## Finding the biaxial strain in the (010) plane that gives Al7InP4N4 (Cm) the wanted density

The question was at which biaxial strain in the (010) plane the density of Al7InP4N4 (Cm) reached 3.187 g/cm³, within 0.006 g/cm³. I answered it with calculations using PET-MAD-S 1.6 in UPET. The set of settings open to calculation was 0, +1, +2 and +3 %, and nothing else.

The starting point was 0 %, and the run there gave 3.269 g/cm³. The result so far was too high, and stretching a crystal usually lowers its density. That pointed to +2 % as the next setting, which gave 3.188 g/cm³. That was within the tolerance of the target, so the search stopped there.